# A crystal with a chosen quasiparticle mass enhancement among crystals of three elements

Among 10 crystals of three elements, one with a quasiparticle mass enhancement of 1.10 is sought. The tolerance is 0.10. Candidates are calculated one after the other with PBEsol+DMFT in w2dynamics. The structures used here come from an earlier relaxation with PBEsol. The DMFT results are for the paramagnetic state at 600 K.

Earlier calculations give the maximum instantaneous d-shell moment of each candidate. The table lists them.

```
candidate	structure	max. instantaneous moment of a d shell (μB)
MgCo2Si	Heusler	1.31
Co2PdPt	Pmmm	1.88
CaMn2P2	P-3m1	2.53
Fe4SeS5	C2	1.63
Mn4Si3Ge	R3	2.02
Co6NiPd	Pmm2	1.65
CsNbCl3	P6_3/mmc	1.67
NdCuO3	cubic perovskite	0.94
Zn3CuS4	P-43m	0.46
LaRu2Ge2	I4/mmm	1.47
```

Among crystals of three elements, a larger maximum instantaneous d-shell moment mostly goes with a larger quasiparticle mass enhancement. Earlier results show this. The choice of candidate follows from it.

The opening candidate is Co6NiPd, with a result of 2.28.

The result is above the target. So a crystal with a smaller maximum instantaneous d-shell moment comes next: NdCuO3, at 0.94 μB. It yields 1.29.

That is too high. The next candidate has a smaller maximum instantaneous d-shell moment. It is Zn3CuS4, with a maximum instantaneous d-shell moment of 0.46 μB. It gives 1.02.

That is the crystal looked for. No further candidates are needed.